**Finding the strain along [001] under uniaxial stress that gives Zn5Te2Se3 (Imm2) a target band gap**

Here the goal is a band gap of 0.710 eV for Zn5Te2Se3 (Imm2), to within 0.007 eV, by adjusting the strain along [001] under uniaxial stress. I did the calculations with PBEsol in GPAW. Keep in mind that I can only compute at -1, 0, +1 and +2 %.

At +1 % the first calculation gives 0.755 eV. This is above the target, but one run isn't enough to know where to go, so the second run was at +2 %, giving 0.709 eV. That is within the tolerance, so I stopped there.